**Selecting a crystal from crystals of three elements by its elastic constant C11**

The task is to identify, among 10 crystals of three elements, a crystal whose elastic constant C11 equals 251.53 GPa within 9.00 GPa. Calculations are performed with rSCAN in VASP for one candidate at a time.

For each candidate, the formation energy is already known from previous calculations, as the table shows.

```json
[
  {"candidate": "HfPtGe", "structure": "half-Heusler", "formation energy (eV/atom)": -1.0706},
  {"candidate": "Ge4Se3S", "structure": "Pm-3m", "formation energy (eV/atom)": -0.1373},
  {"candidate": "Ti3AuC", "structure": "Pm-3m", "formation energy (eV/atom)": -0.7385},
  {"candidate": "TiPtGe", "structure": "half-Heusler", "formation energy (eV/atom)": -0.9577},
  {"candidate": "YScN2", "structure": "P4/mmm", "formation energy (eV/atom)": -2.0368},
  {"candidate": "HfPbO3", "structure": "cubic perovskite", "formation energy (eV/atom)": -2.8378},
  {"candidate": "HfNF", "structure": "half-Heusler", "formation energy (eV/atom)": -2.7316},
  {"candidate": "Al4SbAs3", "structure": "P-43m", "formation energy (eV/atom)": -0.5189},
  {"candidate": "HfPtSi", "structure": "half-Heusler", "formation energy (eV/atom)": -1.1101},
  {"candidate": "HfSiC2", "structure": "P3m1", "formation energy (eV/atom)": -0.2040}
]
```

The choice of candidate follows a trend seen in earlier results for crystals of three elements: where the formation energy is higher, the elastic constant C11 is mostly lower.

The first candidate is TiPtGe, for which the elastic constant C11 comes out as 226.28 GPa. Because the last result is too low, we move to HfPtSi, whose formation energy of -1.1101 eV/atom is lower. The calculation yields 249.59 GPa. Since the value falls inside the tolerance, the search ends here with this crystal as the one sought.